Density of Ca5Se4O (I4/mmm) as a function of pressure

For Ca5Se4O (I4/mmm), the pressure is sought at which the density equals 4.05 g/cm³ to within 0.02 g/cm³. The runs are done with PBEsol in Quantum ESPRESSO 7.5. The available settings are limited to 0, 2, 4 and 8 GPa.

At 0 GPa, the first result is 3.80 g/cm³. So far the value was too low. The next setting, 4 GPa, lies on the side indicated by the fact that pressure raises the density. Its result was 4.06 g/cm³.

This meets the target of 4.05 g/cm³ within the tolerance, and the search stops after two runs. Interpolating between the runs places exactly 4.05 g/cm³ at about 3.85 GPa.